**Screening crystals that contain calcium for a wanted band gap**

Among 13 crystals that contain calcium, one with a band gap of 1.284 eV (tolerance 0.200 eV) is sought. Each candidate is calculated in turn with PBEsol in the unnamed plane-wave code.

Formation energy for each candidate, from earlier calculations:

```
candidate           formation energy (eV/atom)
CaMgGaAgSe4 (I-4)                      -0.9198
CaTiF6 (Fm-3m)                         -3.6607
CaPd (CsCl type)                       -0.6084
CaGe2Sn2 (P-3m1)                       -0.2487
CaZn5CdPd5 (P3m1)                      -0.3240
Ca3VS4 (Pm-3m)                         -1.7291
Ca5Zn2O7 (C2/m)                        -2.5288
Ca6BiSbN2 (Fm-3m)                      -1.1422
CaSi2 (CdI2 type)                      -0.4095
Sr3Ca (P6_3/mmc)                        0.0123
Ca2GeO4 (P2_1/c)                       -2.6112
CaCr2O4 (I4_1/amd)                     -2.2837
Ca3SiTe (P-6m2)                        -0.7784
```

In earlier results for crystals that contain calcium, formation energies and band gaps mostly move in opposite directions, a higher formation energy going with a smaller band gap. This guides the choice.

1. Ca3SiTe comes first and yields 0.000 eV.
2. Too low, hence Ca3VS4, with formation energy -1.7291 eV/atom, which is lower. It gives 0.729 eV.
3. Linear estimate from the last two results: formation energy about -2.4529 eV/atom. Closest remaining: Ca5Zn2O7 at -2.5288 eV/atom, result 3.001 eV.
4. A straight line through the last two results puts the target at a formation energy of about -1.9244 eV/atom. Nearest among those left is CaCr2O4 (-2.2837 eV/atom), which gives 1.395 eV.

This matches 1.284 eV within the tolerance, so this crystal is the one looked for.